Using PBEsol in VASP, we determined the pressure required for the isotopically pure lattice thermal conductivity at 300 K of InSb (zinc blende) to equal 13.15 W/(m K) within 0.10 W/(m K). Runs are available at 0, 1, 2 and 3 GPa and at no other settings.

An initial calculation at 0 GPa returned 14.08 W/(m K). An extreme setting was used for the first run, and its value exceeded the target. The remaining candidates therefore all lay to one side of it. Moving to 1 GPa gave 14.07 W/(m K).

The value moved towards the target without reaching it. A further calculation at 2 GPa returned 13.19 W/(m K). With this value inside the tolerance, the search was concluded.